**Screening crystals that contain sulfur by effective electron mass**

We search among 11 crystals that contain sulfur for one with an effective electron mass of 0.391 mₑ within 0.020 mₑ, computing one candidate after the other with rSCAN in GPAW 26.7.0. We take the crystal structures from an earlier relaxation with PBEsol.

Earlier calculations give the minimum direct gap of each candidate, as the following table lists.

| candidate | structure | minimum direct gap (eV) |
|---|---|---|
| Al4TeSeS2 | Pm | 1.935 |
| In2S3 | R-3c | 1.316 |
| Sb3AsS3 | R3m | 2.075 |
| LiGaS2 | P-3m1 | 2.462 |
| Na2Be3S4 | P-6m2 | 2.781 |
| Tl3AsS3 | R3m | 0.989 |
| Cu4SO | P-43m | 1.407 |
| Ag4SO | P-43m | 1.138 |
| Ga2S3 | R-3c | 1.303 |
| KPH2SO3 | Cm | 5.345 |
| Au4SO | P-43m | 1.445 |

Earlier results on crystals that contain sulfur guide the search. In that group, crystals whose minimum direct gap is larger mostly have a larger effective electron mass. A first calculation for Al4TeSeS2 yields 0.503 mₑ. We need a smaller minimum direct gap and take Au4SO, with 1.445 eV. It returns 0.495 mₑ. Since the value is too high, we choose Ag4SO, with a smaller minimum direct gap of 1.138 eV, and obtain 0.402 mₑ. This meets the target 0.391 mₑ, so this crystal is the one we look for. The search ends after three runs.